The question is which of 11 crystals of space group P4/mmm has a Debye temperature of 663.5 K, within 10.0 K. I calculated the Debye temperature with PET-OMat-S in UPET 0.3.1, one candidate at a time.

Earlier calculations give the following volume per atom for the candidates:

| candidate | volume per atom (Å³) |
|---|---|
| NiAg | 14.1 |
| Al3Ni12Hg | 11.7 |
| BaPd2Sb2 | 25.9 |
| In4NiPd | 21.4 |
| MnIn2Ni | 16.6 |
| Al6CoPtRh4 | 13.4 |
| Al4Ni3Cu | 12.3 |
| Al5Ni4Pt | 12.6 |
| MnFe6Ge | 11.5 |
| NiIr3 | 13.6 |
| ZrTi3Nb2N6 | 10.6 |

The earlier results for crystals of space group P4/mmm point to a trend: a larger volume per atom mostly goes along with a lower Debye temperature. That's what guides the choice here.

First up: BaPd2Sb2, with a Debye temperature of 203.5 K. The value falls short, so the search moves to a smaller volume per atom. ZrTi3Nb2N6, with 10.6 Å³, comes out at 666.6 K. It's within the tolerance, so this is the one. Total: two runs.